Calculations with PBE in VASP 6.6.1 are used to find which of 15 crystals that contain tin reaches a density of 5.07 g/cm³, within 0.20 g/cm³. We go through the candidates one by one. Each candidate comes with a known mean atomic mass, as listed here.

\begin{tabular}{lrr}
\hline
candidate & structure & mean atomic mass (u) \\
\hline
Si5SnC2 & Amm2 & 35.4 \\
Si3Sn & R-3m & 50.7 \\
ZrNiSn & P-62m & 89.5 \\
Ni3Cu3Sn2 & Pm & 75.5 \\
Si2Sn & P-3m1 & 58.3 \\
CoAgSn2 & Pmn2\_1 & 101.1 \\
ZnSn3O4 & Pm-3m & 60.7 \\
Cu2HgSnS4 & I-4 & 71.8 \\
Cd3Pt3Sn2 & Pmm2 & 145.0 \\
NiCu3Ag2Sn2 & Pm & 87.8 \\
Ge3Sn3P5N3 & P-6 & 55.1 \\
Si2Ge3Sn & P3m1 & 65.5 \\
YGaSn & P-62m & 92.4 \\
SiGe7Sn2 & R3m & 77.4 \\
SiGeSnN4 & Pm & 39.4 \\
\hline
\end{tabular}

Earlier results for crystals that contain tin show that those with a higher mean atomic mass mostly have a higher density. We use this to guide the choice.

Our first calculation is for Si3Sn. The density is 3.51 g/cm³. The result falls short of the target. So we look for a higher mean atomic mass and take Si2Ge3Sn, with 65.5 u. Its result is 4.40 g/cm³. The last two results define a straight line. It reaches the target at a mean atomic mass of roughly 76.6 u, so we take SiGe7Sn2, with 77.4 u. The result is 4.96 g/cm³. We are now within the tolerance, so this is the crystal the search was meant to find.